The aim is to find the biaxial strain in the (001) plane at which La3InN (Pm-3m) has a density of 7.31 g/cm³, to within 0.02 g/cm³. Each run uses PBEsol in VASP 6.6.1. Results can be obtained at -3, -2, -1 and 0 %, but not at intermediate settings.

Starting at 0 %, the calculation returns 6.98 g/cm³. So far the result is too low. It is known that stretching a crystal usually lowers its density. The search therefore moves to −2 %, which gives 7.19 g/cm³. A straight line through the last two runs reaches the target at about −3.1 %. The nearest available setting is −3 %, which gives 7.30 g/cm³. This meets the tolerance. The search is complete.